The task: find the pressure at which Si5Ge3 (Cm) has a mean nearest-neighbour distance of 2.315 Å, within 0.003 Å. We use Tersoff in LAMMPS 22 Jul 2025 for each run. Keep the available settings in mind. They are 0, 2, 4, 6 and 8 GPa, and nothing in between.

First run: at 0 GPa, we get 2.375 Å.

The last value was too high. Since pressure usually brings the atoms closer together, the right move is toward 4 GPa. The result there is 2.343 Å.

The linear estimate from the last two runs is about 7.5 GPa. The nearest setting is 8 GPa. There we get 2.316 Å.

The search ends here, after three runs, since this result meets the target within the tolerance.